At what share of Ti replaced by Zr is the shear modulus of TiO2 (I4_1/amd) equal to 38.40 GPa, within 1.00 GPa? PBEsol calculations in VASP 6.6.1 give the answer. The search is limited to 0, 25, 75 and 100 %, as runs at other settings are not possible.

Starting at 75 % gives 40.98 GPa. The result is too high, and a single run cannot tell which way to move. At 100 % it is 38.00 GPa. This is within the tolerance of the target, so the search ends. By interpolation, 38.40 GPa itself corresponds to about 96.6 %.